Which of the crystals that contain zirconium has the wanted volume per atom?

I searched 17 crystals that contain zirconium for one with a volume per atom of 13.48 Å³, allowing 0.40 Å³ either way. The volume per atom of each candidate came from a separate PBEsol calculation in VASP. The table below gives the mean atomic mass of each candidate, which was known in advance.

| candidate | structure | mean atomic mass (u) |
|---|---|---|
| Zr2HfMoC2N2 | Pm | 63.62 |
| Zr2HfTiSi8 | Amm2 | 52.79 |
| ZrNb2 | cubic Laves | 92.35 |
| BaZrPb2Se7 | Imma | 108.70 |
| ZrSi2GeO8 | I-4 | 29.00 |
| ZrSiSnC | P3m1 | 62.51 |
| ZrHfS | Imm2 | 100.59 |
| Sr2ZrTiO6 | Amm2 | 41.03 |
| Zr3Al3Cu2Pd | P-62m | 65.35 |
| SrZrSnPbO6 | I-4 | 60.07 |
| Zr2HfTiN4 | Cccm | 58.10 |
| Zr2Hf3B4N | R3m | 77.52 |
| CaZr4O8 | R-3m | 41.00 |
| ZrHfZn6 | I4mm | 82.75 |
| ZrSiGeSnO8 | Pmmm | 36.55 |
| CaZrCo2O6 | R32 | 34.52 |
| ZrTi2N2O | I4mm | 38.50 |

The choice is guided by earlier results for crystals that contain zirconium: in those, a higher mean atomic mass mostly came with a larger volume per atom.

Starting with ZrHfS, the calculated volume per atom is 19.27 Å³. That is too high, so the next candidate should have a lower mean atomic mass: Zr2Hf3B4N, with a mean atomic mass of 77.52 u. It gives 13.41 Å³. With 13.41 Å³, Zr2Hf3B4N is close enough to 13.48 Å³. That makes two runs altogether.